Among 14 crystals of space group R-3m, the search looks for a shear modulus of 67.00 GPa, within 2.00 GPa. Each candidate is calculated in turn with SevenNet-0 in SevenNet 0.13.0.

Candidates and their mean nearest-neighbour distance, known from earlier calculations:

| candidate | mean nearest-neighbour distance (Å) |
|---|---|
| Mg2Sc3GaO8 | 2.04 |
| Al4CoAgRu2 | 2.49 |
| Ca2AuBrO2 | 2.32 |
| LiScF4 | 2.12 |
| In2PTe | 2.90 |
| KBiO2 | 2.54 |
| Hf8C5 | 2.27 |
| FeRu | 2.54 |
| ScCuSe2 | 2.40 |
| Zr3Si3N8 | 1.97 |
| LiCoIrSi | 2.41 |
| Sc3Zn2AlO8 | 2.00 |
| NaBiF4 | 2.36 |
| Na2Hf3Cl8 | 2.63 |

Guide for crystals of space group R-3m, from earlier results: a larger mean nearest-neighbour distance mostly comes with a lower shear modulus.

The first candidate is KBiO2. Its shear modulus comes out at 31.01 GPa. Too low. Next comes LiScF4, with a smaller mean nearest-neighbour distance of 2.12 Å, giving 25.25 GPa. The rule of thumb fails for LiScF4, whose result moved off target. Since mean nearest-neighbour distance is not all that counts, more candidates follow. To bring the value up, Zr3Si3N8 follows, whose mean nearest-neighbour distance of 1.97 Å is smaller. Result: 72.51 GPa. On a straight line through the last two points, the target lies near a mean nearest-neighbour distance of 1.99 Å. Sc3Zn2AlO8 (2.00 Å) is nearest and yields 68.14 GPa. This is the crystal the search was for, and no further candidate is checked.